**Matching a target Poisson's ratio in Si (diamond) by varying the pressure**

We want to find the pressure at which Si (diamond) has a Poisson's ratio of 0.302, allowing a tolerance of 0.003. The calculations use PET-OMAD-S in UPET. The available settings for this search are 0, 2, 4, 6 and 8 GPa, so the answer has to be taken from these alone.

The first run, at 0 GPa, gives 0.258.

Since the value from the first run is too low and that run already used the end of the range, every remaining candidate lies on one side. The next candidate, 4 GPa, gives 0.289.

A straight line through the last two runs reaches the target at about 5.7 GPa. The nearest available setting is 6 GPa, which gives 0.303.

Since this matches the target of 0.302 within the tolerance, no further runs are needed.